Here is the question. At which strain along [100] under uniaxial stress does the density of Al2GaAs3 (Imm2) reach 4.34 g/cm³, within 0.01 g/cm³? We answer it with LDA calculations in VASP. Nothing between the listed points is computed. The available settings are -3.6, -2.4, -1.2 and 0 %.

First try: −2.4 %. That gives 4.36 g/cm³. The value came out too high. What we know is that stretching a crystal usually lowers its density. So 0 % is the sensible next step. It gives 4.31 g/cm³. A linear estimate from the last two points puts the target near −1.4 %. We run at −1.2 %, the closest available setting. That gives 4.34 g/cm³. That is close enough to the target. The search took three runs.

All the runs are collected in the table that follows. The order is the order in which they were made.

```
strain (%),density (g/cm³)
-2.4,4.36
0,4.31
-1.2,4.34
```